### Minimum direct gap of Mo2SeS3 (single layer) as a function of biaxial strain in its plane

At what biaxial strain in its plane does the minimum direct gap of Mo2SeS3 (single layer) come to 1.49 eV, within 0.02 eV? To answer this, we carried out r2SCAN calculations with GPAW. The setting can take only the values -2.4, -1.2, 0, +1.2 and +2.4 %, and no other values were available for the calculations.

The search begins at 0 %, with a result of 1.69 eV.

Because the value is too high and one run gives no direction, we made a second run at +2.4 %. This yields 1.44 eV.

The values at 0 % and +2.4 % lie on either side of the target, so we tried +1.2 %, which lies between them, and obtained 1.56 eV.

The target of 1.49 eV lies between the results for the neighbouring settings +1.2 % and +2.4 %, but neither result is within the tolerance. The closest is +2.4 %, with 1.44 eV. A straight line between the two results reaches the target at about +1.9 %.

All of the runs described in this section are summarized below, in the sequence in which they were performed.

| strain (%) | minimum direct gap (eV) |
|---|---|
| 0 | 1.69 |
| 2.4 | 1.44 |
| 1.2 | 1.56 |